The question is at which biaxial strain in the (001) plane the maximum zone-centre phonon frequency without LO shift of TiSiN2O (Cc) reaches 963.0 cm⁻¹, within 2.0 cm⁻¹. Calculations with PBEsol in the unnamed plane-wave code answer it. We can run calculations at the following settings only: -1.2, 0, +1.2 and +2.4 %.

The search starts at 0 %. The result is 946.9 cm⁻¹. The result is below the target. A single run gives no direction. So a second run follows at +1.2 %, and it gives 930.3 cm⁻¹.

A straight line through the last two runs reaches the target at about −1.2 %. The nearest available setting is −1.2 %. It gives 962.2 cm⁻¹. This value is close enough to 963.0 cm⁻¹. The search ends after three runs.

The runs described above are summarized in the next table. Their order is the order in which they were made.

```
strain (%)  max. phonon at Γ, no LO shift (cm⁻¹)
0                                          946.9
1.2                                        930.3
−1.2                                       962.2
```